Finding the biaxial strain in the (10-10) plane at which Si3Ge (P3m1) has the desired minimum optical phonon frequency

Calculations with PET-OMat-S, run in UPET, are used to find the biaxial strain in the (10-10) plane that gives Si3Ge (P3m1) a minimum optical phonon frequency of 88.4 cm⁻¹ within 0.6 cm⁻¹. Runs can be carried out at the following settings only: -2, -1, 0, +1 and +2 %.

At +1 %, the first calculation yields 93.7 cm⁻¹.

The result exceeds the target. To find which way to go, a further run is made at 0 %, which gives 92.2 cm⁻¹.

A straight line through the last two runs reaches the target at about -2.5 %. The nearest setting available is -2 %, which gives 82.7 cm⁻¹.

Drawing a straight line through the last two results places the target at about -0.8 %. The run is made at -1 %, the nearest setting, and gives 88.8 cm⁻¹.

The target is 88.4 cm⁻¹, and this result falls within the tolerance. The search ends after four runs.